**Picking one of the crystals that contain bismuth by its band gap**

In this example we search among 9 crystals that contain bismuth. The goal is a band gap of 0.735 eV, within 0.100 eV. We run optPBE-vdW calculations in VASP, one candidate after another.

Before we start, let us look at what is known. Earlier calculations provide the volume per atom of each candidate. The table lists them.

```
candidate,volume per atom (Å³)
NbBiO4 (P2/c),13.645
Bi4SeS (P-3m1),31.450
Sr2ScBiO6 (R-3),14.355
TaBiO4 (P2/c),13.813
Ba2ScBiO6 (R-3),15.231
TaNbBi2O8 (P2),13.734
La2BiTe (I4_1/amd),35.883
ScGe2BiTe5 (P3m1),31.020
Ca2ScBiO6 (R-3),13.677
```

The volume per atom is a good guide here. For crystals that contain bismuth, earlier results show that a larger volume per atom mostly means a smaller band gap. We choose candidates with this in mind.

The search starts at NbBiO4. There the band gap is 2.299 eV. The value lies above the target. The next candidate should have a larger volume per atom. ScGe2BiTe5 has 31.020 Å³, and it gives 0.685 eV. That is a match. The crystal meets the target of 0.735 eV, and the search ends after two runs.